To identify which of 12 crystals of space group P4_2/mmc reaches a density of 16.61 g/cm³ within 0.40 g/cm³, the density is calculated candidate by candidate with MACE-MPA-0 as implemented in MACE. The table below lists the known mean atomic mass of each candidate.

| candidate | mean atomic mass (u) |
|---|---|
| MnPtAs | 108 |
| LaTiAlPbO6 | 52 |
| BaSrZrSnO6 | 53 |
| NbNiSi | 60 |
| W3Mo | 162 |
| MnPtSb | 124 |
| TaW3 | 183 |
| BaSrScTaO6 | 55 |
| BaNaZrBiO6 | 56 |
| LiAg2Sn | 85 |
| BaSrHfTiO6 | 55 |
| PtTe | 161 |

The choice of candidates was guided by earlier results for crystals of space group P4_2/mmc, according to which those with a higher mean atomic mass mostly show a higher density.

1. A value of 7.25 g/cm³ is found for the first candidate, LaTiAlPbO6.
2. The result lies below the target. Accordingly, W3Mo, whose mean atomic mass of 162 u is higher, is calculated next and gives 16.60 g/cm³.

This crystal is therefore the one that was sought, and the search was concluded after two runs.